Calculations with PBEsol+D3(BJ) in GPAW 26.7.0 are used, one candidate at a time, to find which of 14 crystals that contain beryllium reaches a band gap of 1.934 eV, allowing 0.300 eV. All structures were first relaxed with PBEsol, and the properties were then calculated on those geometries.

What is known beforehand is the mean atomic mass of each candidate, as given below.

<table>
<tr><th>candidate</th><th>structure</th><th>mean atomic mass (u)</th></tr>
<tr><td>MgZn2BeTe4</td><td>P3m1</td><td>84.3</td></tr>
<tr><td>ZnBeCdTe3</td><td>P3m1</td><td>94.9</td></tr>
<tr><td>BeO</td><td>wurtzite</td><td>12.5</td></tr>
<tr><td>ZnBeSe2</td><td>P-4m2</td><td>58.1</td></tr>
<tr><td>LiBeP</td><td>P4/nmm</td><td>15.6</td></tr>
<tr><td>ZnBe3Cd2Te3Se3</td><td>P31m</td><td>78.1</td></tr>
<tr><td>MgBe2N2</td><td>P-3m1</td><td>14.1</td></tr>
<tr><td>Zn3BeSe4</td><td>P-43m</td><td>65.1</td></tr>
<tr><td>ZnBeS2</td><td>P3m1</td><td>34.6</td></tr>
<tr><td>BeCdSeS</td><td>P3m1</td><td>58.1</td></tr>
<tr><td>Na2BeSnSe4</td><td>I-42m</td><td>61.2</td></tr>
<tr><td>BeO</td><td>P4_2/mnm</td><td>12.5</td></tr>
<tr><td>Be4SeS3</td><td>P-43m</td><td>26.4</td></tr>
<tr><td>MgBeHg2Te4</td><td>P3m1</td><td>118.1</td></tr>
</table>

The choice is guided by earlier results for crystals that contain beryllium, in which the band gap mostly falls as the mean atomic mass rises.

The search opens with ZnBeSe2, for which the result is 2.377 eV.

To bring the result down, a crystal with a higher mean atomic mass is needed, and Zn3BeSe4, with a mean atomic mass of 65.1 u, gives 1.876 eV.

With this the result falls inside the tolerance, which identifies the crystal that was looked for.